Finding the shear strain between [110] and [001] for a target minimum direct gap in MgO (rock salt)

At which shear strain between [110] and [001] does the minimum direct gap of MgO (rock salt) come to 4.65 eV, within 0.01 eV? This is answered with calculations in VASP 6.6.1, using BEEF-vdW. We can run calculations at the following settings only: 0, +1.8, +3.6 and +5.4 %.

We begin with a run at +3.6 %. This gives 4.50 eV. This value is too low. One run does not show which way to go. A second run is therefore made at +5.4 %. It gives 4.42 eV. A straight line through the two latest runs suggests about +0.2 %. The run is made at 0 %, the closest available setting. It gives 4.64 eV. That meets the target of 4.65 eV. No further runs are needed.